### Search for a target band gap among crystals that contain rubidium

The band gap of 12 crystals that contain rubidium is calculated one candidate after another with HSE06@PBE in GPAW, until one is within 0.20 eV of 5.49 eV. Structural relaxation had been carried out beforehand with r2SCAN. Each candidate is listed below with its known mean atomic mass.

| candidate | mean atomic mass (u) |
|---|---|
| Cs2RbBiF6 (Fm-3m) | 67.4 |
| Rb2KInF6 (Fm-3m) | 43.9 |
| RbKSe3 (Cmc2_1) | 72.3 |
| RbBiF6 (R-3) | 51.1 |
| CsRb3Li2In2Cl12 (R3m) | 52.9 |
| CsRbBr2O6 (R3m) | 47.4 |
| CsRbTl2Cl6 (F-43m) | 84.0 |
| CsRbPdBr5Cl (Imm2) | 84.4 |
| Rb8SiGeO8 (P1) | 50.7 |
| RbNaSe (half-Heusler) | 62.5 |
| Rb2Al2As2O7 (Imm2) | 37.4 |
| Rb2Li2SeS (P4mm) | 49.3 |

Among crystals that contain rubidium, a higher mean atomic mass has mostly gone together with a smaller band gap in earlier results, and the choice was made accordingly.

Rb2KInF6 is calculated first. Its band gap is 7.51 eV.

The value exceeds the target. Next is RbNaSe, whose mean atomic mass is higher, at 62.5 u. The result is 2.63 eV.

A straight line through the last two results puts the target at a mean atomic mass of about 51.6 u. Of the crystals left, RbBiF6 comes nearest, at 51.1 u, and gives 5.43 eV.

The result matches the target of 5.49 eV, so this is the crystal sought. The search took three runs.